Among 9 crystals that contain zirconium, we search for a bulk modulus of 48 GPa, with a tolerance of 6 GPa. The bulk modulus is calculated for one candidate after another, with SevenNet-l3i5+D3(BJ) in SevenNet 0.13.0. Earlier calculations give the formation energy for each candidate. They are listed in the table below.

```
candidate,structure,formation energy (eV/atom)
ZrHfO4,Pmmn,-3.476
Ba2ZrPbO6,P4/mmm,-2.557
Ba4ZrHf2PbO12,I4/mmm,-3.020
Ba2ZrSnO6,P4/mmm,-2.831
ZrHfSe3S,Pm,-1.410
ZrHfSeS5,Pm,-1.312
Zr2NiPtGe2,P-4m2,-0.884
ZrHfO4,P2_1/c,-3.459
BaSrZr2O6,Pmm2,-3.297
```

The choice was guided by earlier results for crystals that contain zirconium. In that group, those with a higher formation energy mostly have a lower bulk modulus. Our first candidate is Ba4ZrHf2PbO12, with a calculated bulk modulus of 150 GPa. The result is above the target. The next candidate should have a higher formation energy. We choose ZrHfSe3S, at −1.410 eV/atom. It gives 38 GPa. This is too low. So we pick a crystal with a lower formation energy: Ba2ZrPbO6, with −2.557 eV/atom. It gives 132 GPa. After three runs, the search did not find the wanted crystal. Its formation energy should lie between −2.557 eV/atom and −1.410 eV/atom, given the search rule and the results so far. We have no untried candidate with a formation energy in that range. Of the crystals we tried, ZrHfSe3S came closest, with 38 GPa.